# Search for the biaxial strain in the (110) plane that gives HfIn3N4 (Pm-3m) a target density

The search concerns HfIn3N4 (Pm-3m): which biaxial strain in the (110) plane gives a density of 9.349 g/cm³, within 0.010 g/cm³? It is carried out with HSE06 in the unnamed plane-wave code. Runs are restricted to the settings -0.8, 0, +0.8 and +1.6 %.

A first run at 0 % gives 9.490 g/cm³. So far the result is too high. It is known that stretching a crystal usually lowers its density. The next setting was therefore +0.8 %, which gave 9.428 g/cm³. A straight line through the last two runs reaches the target at about +1.82 %. The nearest available setting, +1.6 %, gives 9.352 g/cm³. This result lies within the tolerance, so no further runs are needed. Total: three runs.